Among 13 crystals of four elements, we seek one with a formation energy of −2.2424 eV/atom, allowing a deviation of 0.1000 eV/atom. Each candidate is calculated separately with PBE, using VASP.

The table below shows the mean nearest-neighbour distance of every candidate, as known from earlier calculations.

```
candidate   structure  mean nearest-neighbour distance (Å)
TaNb2VO8         P2/m                                1.977
Ag3Bi2PSe6      P-3m1                                2.842
LuSc6AlN8        Pmm2                                2.223
HfSi2SnO8       I-4m2                                1.723
NiIrRu2Si8        R3m                                2.412
BaHfInSi2        Cmmm                                2.778
Sr3ZrTi2O9     P4/mmm                                2.144
Sc2V2SiGe        P4mm                                2.633
Sc2FeCoO6          R3                                1.964
TaNb2WC2         P3m1                                2.172
GeSnSe2O2        Cmmm                                2.191
AlIn4AsP4        Imm2                                2.538
MgZn4SnO6          Cm                                2.005
```

Among crystals of four elements, earlier results indicate that a larger mean nearest-neighbour distance mostly goes with a higher formation energy, so the search was steered by the mean nearest-neighbour distance of each candidate.

A first calculation, for HfSi2SnO8, returns −2.6351 eV/atom.

That result is too low, so the next candidate is a crystal with a larger mean nearest-neighbour distance: Sc2FeCoO6, whose mean nearest-neighbour distance is 1.964 Å. It gives −2.2547 eV/atom.

That result matches the target of −2.2424 eV/atom, so this crystal is the one that was sought.